At which biaxial strain in the (001) plane does the effective electron mass of Hf3Ti3N4O6 (Cm) come to 1.063 mₑ, within 0.020 mₑ? This is answered by PBEsol calculations carried out in VASP. Runs are restricted to -1.2, 0, +1.2 and +2.4 %, and no other settings can be used.

A first run is made at 0 %, giving 0.978 mₑ. Too low. A second run at -1.2 % is needed to establish the direction and gives 0.897 mₑ.

From a straight line through the last two results, the target is expected at about +1.3 %. The run at +1.2 %, the nearest possible, gives 1.076 mₑ. Since the target is reached within the tolerance, the search is complete.